## Finding the pressure at which Cu (fcc) reaches a target shear modulus

Target: a shear modulus of 52.53 GPa for Cu (fcc), within 0.40 GPa. Setting to vary: pressure. Each value is calculated with PET-OMAD-S in UPET. The available settings are 0, 1.5, 3 and 6 GPa. No other values can be run.

At 0 GPa, the first run gives 51.65 GPa. As the first run was made at an end of the range and fell short, there is just one direction left to explore. Trying 3 GPa gives 55.81 GPa.

Between 0 GPa and 3 GPa the value passes the target. The next run, at 1.5 GPa, gives 53.74 GPa. We stop here with no setting found. The results for 0 GPa and 1.5 GPa lie on either side of 52.53 GPa, and no setting lies between them. Both miss the tolerance. The closest result is 51.65 GPa, from 0 GPa. The target would be reached at about 0.6 GPa on a straight line.